This entry records a search among 8 crystals that contain iron for one with a net spin moment per atom of 1.880 μB, to within 0.030 μB. Candidates are calculated one after another using LAK in VASP. Structural relaxation was carried out separately, with PBE, before the present calculations. From previous calculations, the following values of the density of states near the Fermi level are known for the candidates.

```
candidate            DOS within 0.2 eV of the Fermi level (states/eV per atom)
Fe3Pt (Cu3Au type)                                                        0.88
LiFeAs (P4/nmm)                                                           0.46
FeNi3 (Cu3Au type)                                                        0.50
Fe2Ni2PdPt (P2/m)                                                         0.69
MnFeNi6 (P4/mmm)                                                          0.36
FeNi2 (Cmmm)                                                              0.65
FeNi2 (cubic Laves)                                                       0.70
FeSi (P6_3/mmc)                                                           0.60
```

For crystals that contain iron, previous results indicate that the net spin moment per atom is mostly larger when the density of states near the Fermi level is higher. This is used to order the candidates.

1. For Fe3Pt, the first candidate, the calculation gave 2.350 μB.
2. As the value is too high, the search moved to a lower density of states near the Fermi level, choosing Fe2Ni2PdPt (0.69 states/eV per atom). The calculation gave 1.393 μB.
3. The result falls short of the target. The next candidate is therefore FeNi2 (cubic Laves), whose density of states near the Fermi level is higher at 0.70 states/eV per atom. Its result was 1.445 μB.

After three runs, no crystal meeting the condition has been found. The results and the search rule together place the density of states near the Fermi level of the wanted crystal between 0.70 states/eV per atom and 0.88 states/eV per atom, a range that no remaining candidate occupies. Nearest to the target of 1.880 μB was FeNi2 (cubic Laves), with 1.445 μB.